**Locating a crystal with a set lattice parameter a among crystals with the half-Heusler structure**

Objective: a lattice parameter a of 6.5238 Å ± 0.0800 Å among 12 crystals with the half-Heusler structure. Method: PET-MAD-S 1.6 in UPET 0.3.1, one candidate per run.

The table below gives the mean atomic mass of every candidate, known in advance.

| candidate | mean atomic mass (u) |
|---|---|
| ScAgSn | 90.5 |
| MgAuSb | 114.3 |
| LiAuSb | 108.6 |
| YAuPb | 164.4 |
| InPtSn | 142.9 |
| ZrNiSn | 89.5 |
| BaICl | 99.9 |
| BaIBr | 114.7 |
| LiZnSb | 64.7 |
| LiAlGe | 35.5 |
| LiZnP | 34.4 |
| BaIF | 94.4 |

Guiding rule, from earlier results for crystals with the half-Heusler structure: the mean atomic mass and the lattice parameter a mostly rise together, so a higher mean atomic mass points to a larger lattice parameter a. First candidate: LiAlGe. Calculated lattice parameter a: 5.9715 Å. This is too low, so a crystal with a higher mean atomic mass is next: ZrNiSn, with 89.5 u. It gives 6.1145 Å. Since the result is below target, LiAuSb is chosen for its higher mean atomic mass of 108.6 u. It gives 6.3721 Å. The last two results, joined by a straight line, point to a mean atomic mass of roughly 119.8 u. Next: BaIBr (114.7 u), result 8.0334 Å. This is too high, so a crystal with a lower mean atomic mass is next: MgAuSb, with 114.3 u. It gives 6.4829 Å. The search ends here with this crystal. Total: five runs.